# Pressure required for a given volume per atom of WP2 (C2/m)

Question: at which pressure does the volume per atom of WP2 (C2/m) reach 14.606 Å³, within 0.020 Å³? Calculations with PBE in CP2K 2026.2 are used to answer it. The settings at which a run can be performed are 0, 1.5, 3, 4.5 and 6 GPa, and no intermediate values are available.

The search starts at 4.5 GPa, which gives 14.498 Å³. 3 GPa is chosen next because the value so far is too low and pressure lowers the volume per atom. It gives 14.605 Å³. The value is within the tolerance. The search ends.